### Tuning the lattice parameter c of Zr2HfNb2N5 (R3m) by pressure

This section finds, by r2SCAN calculations in the unnamed plane-wave code, the pressure at which the lattice parameter c of Zr2HfNb2N5 (R3m) comes within 0.03 Å of 38.60 Å. Calculations are available only at 0, 4, 8, 12 and 16 GPa.

Run 1: 0 GPa, result 38.96 Å.

It is known that pressure usually shortens the lattice parameters. As the value so far is too high, the search continued with 8 GPa. The result was 38.62 Å. The deviation from the target 38.60 Å is within the tolerance, so the search stops here.